Search among crystals of space group Cmcm for a target minimum direct gap

The question was which of 9 crystals of space group Cmcm had a minimum direct gap of 3.61 eV, within 0.20 eV. It was answered by LDA calculations in CP2K, one candidate after another. Values of the volume per atom were available from earlier calculations for all candidates. They are collected in the table below.

| candidate | volume per atom (Å³) |
|---|---|
| Ge3SO6 | 14.128 |
| InI | 33.620 |
| Si | 21.053 |
| Si3Ge | 20.065 |
| ZrH4 | 9.186 |
| Al2O3 | 7.939 |
| AlB2P3 | 17.201 |
| CaSO4 | 12.197 |
| C | 5.993 |

Earlier results for crystals of space group Cmcm showed that those with a larger volume per atom mostly had a smaller minimum direct gap. This guided the choice of candidates. The search began with InI, whose minimum direct gap came out as 0.92 eV. The value fell short of the target, so the search moved to a smaller volume per atom, taking Si (21.053 Å³). It gave 0.52 eV. Si did not follow the rule of thumb, and its result lay further from the target. The volume per atom was thus not all that counted, and the search went on. To raise the value, a smaller volume per atom was needed. ZrH4, with a volume per atom of 9.186 Å³, came next and gave 1.21 eV. To raise the value, a smaller volume per atom was needed. C, with a volume per atom of 5.993 Å³, came next and gave 3.60 eV. The search ended here, since this crystal was the one being looked for.